We want the pressure at which ZnAg2SnS4 (I-4) has a mean nearest-neighbour distance of 2.3593 Å, within 0.0040 Å. To find it, runs are made with PBEsol in the unnamed plane-wave code. A run may be requested at 0, 2, 4 and 8 GPa, but not at any other setting.

The first run, at 8 GPa, gives 2.3060 Å.

The current value is too low. It is known that pressure usually brings the atoms closer together, so the appropriate next step is 2 GPa, for which the value is 2.3593 Å. Since this is close enough to 2.3593 Å, the search ends at this point.